### Screening crystals that contain aluminium for a target band gap

Among 12 crystals that contain aluminium, the search looks for one whose band gap comes to 2.9 eV, give or take 0.2 eV, calculating candidates one by one with revPBE in Quantum ESPRESSO.

The table below gathers the mean nearest-neighbour distance of each candidate, taken from earlier calculations.

| candidate | structure | mean nearest-neighbour distance (Å) |
|---|---|---|
| Ba2TaAlO6 | P4/mmm | 2.152 |
| ZnAl2Se4 | spinel | 2.534 |
| AlRu | CsCl type | 2.611 |
| LaYAl2O6 | R32 | 2.014 |
| AlPt3 | Cu3Au type | 2.779 |
| LaAlO3 | R-3c | 2.048 |
| AlCu | R-3m | 2.623 |
| AlN | rock salt | 2.035 |
| GaAlP2 | P3m1 | 2.392 |
| Li2AlPd | F-43m | 2.665 |
| TaAlGe2O6 | P4/mmm | 2.038 |
| AlMo | R-3m | 2.793 |

The choice is guided by a trend seen in earlier results for crystals that contain aluminium: those with a larger mean nearest-neighbour distance mostly have a smaller band gap. The calculation begins with TaAlGe2O6 and returns 1.4 eV. The result falls short, which calls for a crystal with a smaller mean nearest-neighbour distance. The choice falls on LaYAl2O6, at 2.014 Å, and the calculation gives 4.6 eV. The value lies above the target. A larger mean nearest-neighbour distance is needed, and AlN, with 2.035 Å, gives 4.5 eV. After three runs, the search ends without a match. Judging by the results gathered so far and the rule that steered the search, the crystal we are looking for should have its mean nearest-neighbour distance somewhere between 2.035 Å and 2.038 Å, yet none of the candidates still untried falls in that window. The nearest result came from TaAlGe2O6, at 1.4 eV.